The question is at which pressure the band gap of LaLuAl2O6 (P-3m1) reaches 7.03 eV, within 0.03 eV. I answer it with DD-RSH-CAM calculations in VASP. These values use structures that I first relax with HSE06. The available runs cover 0, 5, 10, 15 and 20 GPa, with nothing in between.

Starting at 0 GPa, I get a value of 6.42 eV. A value below the target came from the very first run, which used an extreme setting. Only the settings on the opposite side are left, and 10 GPa is tried next, giving 6.74 eV.

A straight line through the last two runs reaches the target at about 19.1 GPa. The nearest setting available is 20 GPa, and it gives 7.01 eV. This lies within the tolerance, so I stop the search.

You can find every run from above in this table, kept in the order in which I made them.

```
pressure (GPa)	band gap (eV)
0	6.42
10	6.74
20	7.01
```